Search over biaxial strain in its plane for a target electron affinity in GeSnBi4Te8 (single layer)

At which biaxial strain in its plane does the electron affinity of GeSnBi4Te8 (single layer) come to 4.39 eV, to within 0.03 eV? Calculations with r2SCAN in GPAW 26.7.0 are used to answer this. Calculations are available only at the following settings: 0, +1.2, +2.4 and +3.6 %.

A first calculation at 0 % returns 4.24 eV. At the extreme setting used first, the value was too low. This leaves only the settings on one side to be tried. The run at +1.2 % gives 4.41 eV. This value meets the target of 4.39 eV within the tolerance, which concludes the search.